Among 9 crystals that contain boron, we looked for one with a minimum direct gap of 0.97 eV, allowing 0.10 eV, and evaluated the candidates one by one with RPBE in GPAW 26.7.0. Before the calculations, the structures were relaxed with a different method, PBE. The table gives the known mean atomic mass of every candidate.

| candidate | structure | mean atomic mass (u) |
|---|---|---|
| Y2Al3BN6 | P3m1 | 29.47 |
| AlBP2 | R3m | 24.93 |
| AlGaB2N4 | P3m1 | 21.79 |
| Al5BN6 | P3m1 | 19.15 |
| Al2GaBN4 | Pm | 23.82 |
| GaIn2BN4 | Pm | 45.78 |
| BPC2 | P222_1 | 16.45 |
| AlB5N6 | P31m | 13.76 |
| Al3Ga2BN6 | P3m1 | 26.27 |

Earlier results for crystals that contain boron show that those with a higher mean atomic mass mostly have a smaller minimum direct gap, which guides the choice among these candidates.

We started with Al5BN6, which gives 4.02 eV.

Since the result is too high, we chose Y2Al3BN6, whose mean atomic mass is higher at 29.47 u, and obtained 1.80 eV.

The value is above the target, and the next candidate therefore has a higher mean atomic mass. For GaIn2BN4, with 45.78 u, the result is 0.48 eV.

Taken together, the results so far and the rule guiding the search place the wanted crystal at a mean atomic mass between 29.47 u and 45.78 u, but none of the remaining untried candidates falls in that range. The closest result was that of GaIn2BN4, at 0.48 eV, so the search ends here after three runs without a match.